## Locating a chosen minimum direct gap among crystals of space group C2

Calculations with HSE06@PBE, carried out in GPAW for one candidate after another, are used to find which of 15 crystals of space group C2 has a minimum direct gap of 2.25 eV within 0.20 eV. The crystal structures had been relaxed beforehand with PBEsol. As a guide, the known mean atomic mass of each candidate is collected in the table that follows.

```
candidate    mean atomic mass (u)
Al2B3N5                        16
Te8S                          117
ZnGa2Se2S2                     61
MgCdAs2O7                      36
SiGeSn2O8                      39
Si3TeO8                        28
Hf2SiGeO8                      49
Al2CdTe2Se2                    83
Li6HS2Cl                       14
Nb2ZnCdSe7                     83
MgHgSnSe2S2                    81
Nb2ZnCdO7                      43
Li6HS2I                        23
GaAlN2                         31
Nb2ZnCdS7                      53
```

In the search that follows, one guide is the trend seen earlier for crystals of space group C2: where the mean atomic mass is higher, the minimum direct gap is mostly smaller.

1. The search starts with Nb2ZnCdO7. Its minimum direct gap is 5.04 eV.
2. Being too high, the value points to a higher mean atomic mass. Accordingly, Al2CdTe2Se2 (83 u) is calculated next, giving 2.33 eV.

With this result inside the tolerance, the search among the crystals stops here.